At what pressure is the volume per atom of Si6GeSn (P-42m) equal to 20.5 Å³, within 0.1 Å³? PBEsol calculations in VASP give the answer. Calculations can be done at 0, 1.5, 3 and 6 GPa and at no other setting.

First run: 0 GPa, result 21.9 Å³.

3 GPa comes next, because pressure lowers the volume per atom and the value so far is too high. It gives 21.2 Å³.

A straight line through the two latest runs points to about 6.0 GPa. The run at 6 GPa, closest to it, gives 20.5 Å³.

Close enough to the target. Search finished after three runs.